## The mean nearest-neighbour distance of InHF2 (P4/mmm) as a function of biaxial strain in the (001) plane

Problem: determine the biaxial strain in the (001) plane that gives InHF2 (P4/mmm) a mean nearest-neighbour distance of 1.988 Å ± 0.002 Å. Method: PBE, as run in CP2K. The setting can take only the values -1.5, 0, +1.5 and +3 %, and each run uses one of these.

We begin at 0 %, which yields 2.002 Å.

The value so far is too high. Since stretching a crystal usually moves its atoms apart, the next setting is -1.5 %, which gives 1.989 Å.

This meets the target of 1.988 Å within the tolerance. The search is complete.